The question here is at which pressure the Drude plasma energy of ZrN (rock salt) reaches 8.86 eV, within 0.02 eV. I answered it with optB88-vdW calculations in VASP. The set of possible settings is 0, 4, 8 and 16 GPa, and no others can be run.

I started at 0 GPa. This gives 8.66 eV.

The first result, taken at the outermost setting, was under the target. The search can only move one way from there, so 8 GPa followed, giving 8.85 eV. This result is within the tolerance of the target. The search ends here.